The band gap across crystals that contain nitrogen and the search for a target value

The task is to find, among 11 crystals that contain nitrogen, a crystal whose band gap is 1.43 eV, within 0.09 eV. Each candidate is calculated in turn with LAK as implemented in VASP 6.6.1. The geometries were taken from a preceding relaxation with PBE. The table below lists the known mean atomic mass of every candidate.

| candidate | mean atomic mass (u) |
|---|---|
| ScAl2InN4 (R-3m) | 34 |
| ScInN2 (C2) | 47 |
| TaNbN2 (Cm) | 75 |
| YScAl2N4 (Pmm2) | 30 |
| AlIn4P2N3 (R3m) | 59 |
| Sc2Ga2InN5 (R-3m) | 41 |
| AlGaIn2N4 (Pm) | 48 |
| Nb3CN2 (Immm) | 53 |
| Al2InBN4 (Pm) | 29 |
| GaSn2N (P6_3/mmc) | 80 |
| Ta2NbCN2 (Amm2) | 82 |

In crystals that contain nitrogen, as earlier results show, those with a higher mean atomic mass mostly have a smaller band gap. The search is directed accordingly. A first calculation for Nb3CN2 yields 0.00 eV. With the result below the target, we continue with Al2InBN4, whose mean atomic mass is lower at 29 u. It gives 2.96 eV. A straight line through the last two results puts the target at a mean atomic mass of about 41 u. Of the crystals left, Sc2Ga2InN5 comes nearest, with 41 u, and gives 1.68 eV. The last two results define a straight line that reaches the target at a mean atomic mass of about 43 u. The nearest candidate still available is ScInN2, with 47 u, and its result is 2.02 eV. With ScInN2, the value moves away from the target rather than toward it, showing that the mean atomic mass is not the only factor. The search goes on. With the result above the target, we continue with AlGaIn2N4, whose mean atomic mass is higher at 48 u. It gives 1.49 eV. The result for AlGaIn2N4, 1.49 eV, is within the tolerance, which completes the search after five runs.